Among 12 films with (110) faces, we are looking for an ionisation energy of 5.138 eV, within 0.100 eV, calculating one candidate after another with PBEsol in GPAW. For each candidate, the mean nearest-neighbour distance is known from calculations done before. The values are:

```
candidate,crystal structure,film,mean nearest-neighbour distance (Å)
Rb2CuBr2Cl2(110),Cmce,9.8 Å,2.599
CsKCl2(110),–,"9 Å, Cs at the surface",3.097
NbBiTe4(110),Imma,5.7 Å,2.701
Ta2O5(110),Cmmm,7.4 Å,1.888
SiGeO4(110),C222_1,15.0 Å,1.658
SrPbTe2(110),–,"9 Å, Pb at the surface",3.124
Cs3I2Br(110),P4/mmm,6.3 Å,3.693
GaAs(110),zinc blende,16.3 Å,2.453
GaInTl2Se4(110),P2/m,13.6 Å,2.599
SnSeS(110),I4_1md,7.9 Å,2.560
Cs2NaInCl6(110),Fm-3m,7.4 Å,2.725
ZnF2(110),rutile,6.7 Å,1.966
```

Earlier results for films with (110) faces show that those with a larger mean nearest-neighbour distance mostly have a lower ionisation energy. We use this to guide the choice.

The first candidate is Cs2NaInCl6(110), and it gives 6.862 eV. That is too high, so we moved to a crystal with a larger mean nearest-neighbour distance: Cs3I2Br(110), at 3.693 Å. It gives 5.136 eV. That matches the target of 5.138 eV, so this crystal is our answer and the search is done.